You wanted to know what biaxial strain in the (001) plane brings the strain normal to the plane of Mg2In2CdSiO8 (Cm) to 0.994 %, give or take 0.200 %. I ran PBE calculations in VASP to find out. I should mention that I'm limited to -1.6, -0.8, +0.8 and +1.6 %, and runs at any other setting aren't possible.

The first run, at +1.6 %, gave −1.910 %. So far the value had come out too low. As a crystal that is stretched in a plane usually gets thinner across it, the sensible next step was +0.8 %, and that run gave −0.972 %.

Going by a straight line through the two most recent runs, the target should lie near −0.88 %. I used the nearest available setting, −0.8 %, which gave 1.018 %. That falls within the tolerance, so no further runs were needed.